# Status of the search among crystals of space group Amm2 that contain sulfur for a wanted density

I have 13 crystals of space group Amm2 that contain sulfur to choose from, and I want one with a density of 8.17 g/cm³ within 0.20 g/cm³. I compute the density for one candidate at a time, with PBEsol in VASP. The mean atomic mass of each candidate is already known and is listed below.

```
candidate,mean atomic mass (u)
Mg2CdHgSeS3,67.1
RuPbSO3,64.7
CdAu2GeS4,88.4
Ag2Bi2TeSCl4,93.5
Mg3ZnSeS3,39.2
GeSnPb2S6,79.8
Mg2ZnHgSe2S2,67.1
ZnCdS2O8,30.8
Mg4GaInAg2S8,47.1
Zn2CdHg5Se4S4,105.6
Pb10TeSe5S4,136.1
Hg4TeSeS2,134.1
Hg8Te6SeS,155.1
```

Among crystals of space group Amm2 that contain sulfur, earlier results show that a higher mean atomic mass mostly goes with a higher density. I let this guide which candidate to try.

1. The first candidate is ZnCdS2O8, with a density of 4.32 g/cm³.
2. The value is too low. So the next pick is Zn2CdHg5Se4S4, whose mean atomic mass is higher, at 105.6 u. It gives 6.92 g/cm³.
3. Drawing a straight line through the two latest results suggests a mean atomic mass of roughly 141.6 u. The closest remaining crystal is Pb10TeSe5S4, at 136.1 u, which yields 8.11 g/cm³.

This crystal meets the target of 8.17 g/cm³, and I stopped the search here.